At which biaxial strain in the (0001) plane does the strain normal to the plane of SiGe7Sn4 (P3m1) come to 0.3 %, within 0.1 %? This is determined here by calculations with LDA, carried out in GPAW. Only the settings -1.6, -0.8, +0.8 and +1.6 % were available for the runs.

At −1.6 %, the first calculation gives a value of 0.8 %. At this point the result is too high. It is known that a crystal that is stretched in a plane usually gets thinner across it. This points the search toward +0.8 %, where the value is −0.3 %. A straight line through the last two runs reaches the target at about −0.51 %. The nearest available setting is −0.8 %, which gives 0.4 %. The result lies within the tolerance, and the search is complete after three runs.